### Following the mean nearest-neighbour distance of InAs (zinc blende) as the share of As replaced by P changes, up to the target value

Here the task is to find which share of As replaced by P gives InAs (zinc blende) a mean nearest-neighbour distance of 2.579 Å, within 0.005 Å, and PBEsol calculations in the unnamed plane-wave code do the work. Keep in mind, though, that runs are possible at 0, 25, 50, 75 and 100 % and nowhere in between.

Our opening run at 100 % yields 2.545 Å. An extreme setting was tried first, and its value is too low. The search therefore moves to the remaining side, starting with 75 %, which yields 2.561 Å. Drawing a straight line through the last two points puts the target near 47 %, so we go to 50 %, the closest available setting, and get 2.576 Å. That result is within the tolerance, and the search ends.